The search covers 13 crystals of two elements and looks for a shear modulus of 37.5 GPa ± 8.0 GPa. Each candidate gets its own vdW-DF-cx calculation in VASP 6.6.1. Each candidate already has a calculated volume per atom. The values are these:

| candidate | volume per atom (Å³) |
|---|---|
| ZrRu (CsCl type) | 17.0 |
| LaIn3 (Cu3Au type) | 26.2 |
| ZnO (rock salt) | 9.8 |
| CdO (rock salt) | 13.1 |
| MoSb (CsCl type) | 17.9 |
| NbC (rock salt) | 11.3 |
| GaAs (zinc blende) | 22.9 |
| VC (rock salt) | 8.8 |
| SnC7 (P-43m) | 8.1 |
| GaSb (zinc blende) | 28.8 |
| LaAl2 (cubic Laves) | 22.0 |
| CO2 (P4_2/mnm) | 15.9 |
| NaIn3 (Cu3Au type) | 25.2 |

For crystals of two elements, earlier results link a larger volume per atom to a lower shear modulus in most cases. The search uses this to pick candidates.

We start with LaAl2. Its shear modulus comes out as 47.5 GPa. Since the value is too high, we choose NaIn3, whose volume per atom is larger at 25.2 Å³. Its result is 13.6 GPa. A linear estimate points to a volume per atom of roughly 22.9 Å³. The closest remaining candidate is GaAs, with 22.9 Å³. It yields 41.8 GPa. The value falls within the tolerance, which makes this the crystal the search looks for.